The task: find the pressure that gives TaCrC2 (P-6m2) a volume per atom of 10.90 Å³, within 0.04 Å³. We use PBE in Quantum ESPRESSO 7.5. The available runs use 0, 5, 10 and 20 GPa, and nothing lies in between.

The first run, at 0 GPa, gives 11.69 Å³. The current result is too high. Since pressure lowers the volume per atom, the next run moves to 5 GPa, which gives 11.46 Å³. A linear estimate from the last two runs puts the target near 17.2 GPa. We run the nearest available setting, 20 GPa, and obtain 10.89 Å³. That is close enough to the target of 10.90 Å³, and the search ends here.